Target: a film height of 7.17 Å for Sb2Te2Se (single layer), within 0.01 Å. Setting: biaxial strain in its plane. Method: PBEsol in VASP. Calculations are available only at -0.8, 0, +0.8 and +1.6 %.

We start at 0 %. This gives 7.22 Å. Too high so far. With one run, the way is unclear. We test -0.8 %, which gives 7.28 Å. A straight line through the last two runs reaches the target at about +0.67 %. The nearest available setting is +0.8 %. It gives 7.17 Å. This is within the tolerance of the target, so the search stops.

A full list of the runs, in order, is given below.

| strain (%) | height (Å) |
|---|---|
| 0 | 7.22 |
| -0.8 | 7.28 |
| 0.8 | 7.17 |